### Searching crystals that contain selenium for a target band gap

Using GPAW 26.7.0 with r2SCAN, band gap is calculated candidate by candidate to find which of 11 crystals that contain selenium reaches 1.14 eV within 0.10 eV.

Earlier calculations give the formation energy of each candidate, as listed below.

```
candidate	formation energy (eV/atom)
TiSn3TeSe3S4 (Cm)	-0.620
AgTeSe2 (I4/mmm)	0.009
Ga2BiSe4 (P4/nnc)	-0.644
AlGaIn2Se4 (I222)	-0.425
Mg3Zn3Se4S2 (Pmn2_1)	-1.201
Cs2Pt3Se4 (Fmmm)	-0.846
InAg2BSe4 (I-4)	-0.324
Cd3Se2S (R3)	-0.773
BaMoSe4 (I4_1/a)	-1.000
Ta2Se3 (P2_1/m)	-0.860
Au3AsSe4 (I-42m)	0.077
```

For crystals that contain selenium, earlier results show that a higher formation energy mostly goes with a smaller band gap. This trend guides the choice of the next candidate.

Starting with InAg2BSe4 yields 0.92 eV. Next is AlGaIn2Se4, whose formation energy of -0.425 eV/atom is lower. Its result is 0.00 eV. Against expectation, AlGaIn2Se4 moves the result away from the target, so more than formation energy is at work. The search proceeds. A lower formation energy is needed, and Cs2Pt3Se4 (-0.846 eV/atom) is calculated next, returning 1.51 eV. Following a straight line through the last two results points to a formation energy of roughly -0.743 eV/atom. The nearest candidate, Cd3Se2S with -0.773 eV/atom, gives 1.17 eV. Since this agrees with the target of 1.14 eV, the search ends with this crystal.